Here the question is which of 13 crystals of space group Pmm2 reaches an effective electron mass of 0.361 mₑ, within 0.030 mₑ. We answer it by calculating one candidate after another with PBE in CP2K.

The following table reports the band gap of each candidate as known from earlier calculations.

```
candidate       band gap (eV)
SrCaHf2O6                3.78
Hf3Si2Ge2SnO16           1.51
SrTiSeO2                 1.21
HfSi2Ge2Sn3O16           1.16
Al7GaAs4P4               1.37
Sr2HfTiO6                2.46
ZnCdSeS                  0.83
Zn2Cd2Te2SeS             0.42
YScAl2N4                 0.80
CaHf2PbO6                3.23
MgCd2HgSe4               0.42
BaSrZrTiO6               2.35
Ge8Te3Se3S2              0.36
```

The search draws on a trend among crystals of space group Pmm2: in earlier results, those with a larger band gap mostly show a larger effective electron mass. The first candidate is ZnCdSeS, and its effective electron mass is 0.097 mₑ. To raise the result, the next candidate is Al7GaAs4P4, whose band gap of 1.37 eV is larger. It gives 0.315 mₑ. From the last two results, a linear estimate places the target at a band gap of about 1.48 eV. We choose Hf3Si2Ge2SnO16, whose band gap of 1.51 eV is nearest, and obtain 0.346 mₑ. With this result, the search has found the crystal it looks for.